Finding the share of N replaced by P that gives GaN (zinc blende) its wanted density

The aim is to find the share of N replaced by P at which GaN (zinc blende) attains a density of 5.2 g/cm³, to within 0.1 g/cm³. Calculations with optB88-vdW in CP2K 2026.2 provide the answer. We restrict the runs to 0, 25, 50, 75 and 100 %, and no intermediate settings are computed.

Starting at 100 %, we find 4.0 g/cm³. With the first run at the edge of the range and its value too low, every remaining candidate lies on one side. The search turns to 50 % and obtains 4.7 g/cm³. The linear estimate from the last two runs points to about 14 %. We run the nearest available setting, 25 %, and obtain 5.2 g/cm³. This is within the tolerance of the target value, so the search ends.